## Lattice parameter a of Pt (fcc) as a function of share of Pt replaced by Au

Sought: the share of Pt replaced by Au that gives Pt (fcc) a lattice parameter a of 4.1283 Å ± 0.0090 Å. Method: r2SCAN. Program: VASP. Calculations are available only at 0, 25, 75 and 100 %.

At 0 %, the calculation yields 3.9436 Å. The value from the first run, taken at the outermost setting, was too low. This left one side of the range open, and 25 % was tried next, with the result 3.9863 Å.

The last step went in the right direction but not far enough. The next run, at 100 %, gives 4.1286 Å. The deviation from the target 4.1283 Å is within the tolerance, so the search stops here. The setting for exactly 4.1283 Å, interpolated from the runs, is about 99.8 %.